The search covers 12 crystals that contain carbon. Sought: a mean nearest-neighbour distance of 2.02 Å within 0.02 Å, calculated with TPSS in VASP 6.6.1, one candidate per run.

Listed below, the mean atomic mass of every candidate, known beforehand.

```
candidate	structure	mean atomic mass (u)
TaNb3C4	Pm-3m	63.5
YB2C2	P4/mbm	26.9
ZrTa4W3C8	R3m	91.4
GeC7	Cm	19.6
V2C	CdI2 type	38.0
TaSi2C3	P3m1	45.5
Si2Ge2SnC	Imm2	55.4
TaC	rock salt	96.5
Nb2V3WC3	R3	62.1
Nb2C	CdI2 type	65.9
Ta2C	CdI2 type	124.6
ScInCdC2	P-4m2	59.2
```

For crystals that contain carbon, mean atomic mass and mean nearest-neighbour distance have mostly risen together in earlier results: a higher mean atomic mass, a larger mean nearest-neighbour distance. Candidates are picked accordingly. First run on TaNb3C4: 2.25 Å. Since the value is above the target, V2C follows, with its lower mean atomic mass of 38.0 u. It gives 2.02 Å. This crystal meets the target within tolerance, found after two runs. End of search.